This section reports on a search for the pressure at which SrCdF4 (R-3m) attains a volume per atom of 14.6 Å³, with a tolerance of 0.1 Å³. All runs use PBE in SIESTA 5.4.2. The runs are restricted to 0, 4, 8 and 12 GPa, and no other settings are available.

The initial run was made at 0 GPa and produced 15.2 Å³.

Because pressure lowers the volume per atom, a value that is too high indicates which side of the range to pursue. The run at 4 GPa was chosen on that basis and yields 14.6 Å³.

The search is therefore complete, having required two runs in total.